**Search among crystals that contain titanium by density of states near the Fermi level**

Calculations with PBEsol in GPAW 26.7.0, done for one candidate at a time, are used to find which of 9 crystals that contain titanium has a density of states near the Fermi level of 0.41 states/eV per atom, within 0.01 states/eV per atom.

Earlier calculations give the following values of volume per atom for the candidates.

```
candidate,structure,volume per atom (Å³)
ZrTi3N4,P-6m2,9.9
HfTi3N4,Pm-3m,10.0
Ti3Ge,Pm-3n,15.5
TiTaAl2,Pmmm,16.1
TiAl3Cu,P3m1,16.3
HfTiSi2,Cmmm,15.7
Ti3TaSi3Ge,Pmm2,14.9
TiWGe2,P4mm,15.3
TiNiSi,P-62m,12.8
```

For crystals that contain titanium, earlier results point to a trend: a larger volume per atom mostly comes with a higher density of states near the Fermi level. The choice of candidates follows it.

The first candidate is TiAl3Cu, with a density of states near the Fermi level of 0.61 states/eV per atom. Too high. Moving to a smaller volume per atom, the next choice is Ti3TaSi3Ge (14.9 Å³), which yields 0.60 states/eV per atom. With the value above the target, TiNiSi is tried next for its smaller volume per atom of 12.8 Å³. The result is 0.63 states/eV per atom. With TiNiSi, the result moved away from the target, so factors other than the volume per atom play a part. The search goes on. Since the result is too high, the next candidate has a smaller volume per atom. HfTi3N4, with 10.0 Å³, gives 0.41 states/eV per atom. This is the crystal that was looked for, and the search ends here.